Adjusting the share of Co replaced by Rh to obtain a given density of states near the Fermi level in Al2CoRu (P4/mmm)

This section describes how I searched for the share of Co replaced by Rh at which the density of states near the Fermi level of Al2CoRu (P4/mmm) equals 0.514 states/eV per atom within 0.009 states/eV per atom, with calculations at the PBEsol level in FLEUR. Before these calculations, I relaxed all structures with r2SCAN. Only 0, 33.3, 66.7 and 100 % can be used as settings.

The first run, at 0 %, gives 0.625 states/eV per atom.

First run: an extreme setting, and the value is too high. There is nothing further out in that direction, so the search moves the other way. 66.7 % gives 0.515 states/eV per atom. That is close enough to the target of 0.514 states/eV per atom, and no further runs were needed.